Search among 14 crystals of space group P-62m for a Young's modulus of 147.49 GPa, within 10.00 GPa. Each candidate is calculated separately with MACE-MPA-0, using MACE.

For each candidate, the mean nearest-neighbour distance is already available from previous calculations:

```
candidate,mean nearest-neighbour distance (Å)
InPd5,2.83
NbGaP,2.59
MnPdSi,2.49
HfFeB,2.32
Li6NiPb2,2.74
Ni6Sn2B,2.28
Al6Sb5As,2.75
Zr6FeS2,2.70
Ta2WN3,2.04
Ti3Co3Si2Sn,2.40
Ti6SiGe2,2.59
TaW2N3,2.18
Ru6Si2Ge,2.40
Zr6ZnSb2,2.86
```

For crystals of space group P-62m, earlier results indicate that the Young's modulus is mostly lower where the mean nearest-neighbour distance is larger. The choice of candidates follows this trend.

First candidate: NbGaP, with 71.09 GPa. To raise the result, Ti3Co3Si2Sn is taken next, with a smaller mean nearest-neighbour distance of 2.40 Å. It gives 179.14 GPa. A line through the last two points meets the target at a mean nearest-neighbour distance of about 2.46 Å. MnPdSi, with 2.49 Å, lies closest and yields 149.75 GPa. The tolerance is met, and the search ends with this crystal.